**Finding the thickness of a hydrogen-capped film with (10-11) faces that gives Si (P6_3/mmc) a target electron affinity**

Target: an electron affinity of 3.71 eV for Si (P6_3/mmc), within 0.02 eV. The setting varied is thickness of a hydrogen-capped film with (10-11) faces, and each run is carried out with r2SCAN in the unnamed plane-wave code. Runs are possible at 4.4, 7.3, 10.3 and 13.2 Å and at no other setting.

The search begins with a run at 7.3 Å. The result is 3.62 eV. The result falls short of the target. To establish the direction, a further run is made at 10.3 Å, returning 3.70 eV. With this value inside the tolerance, the workflow finishes.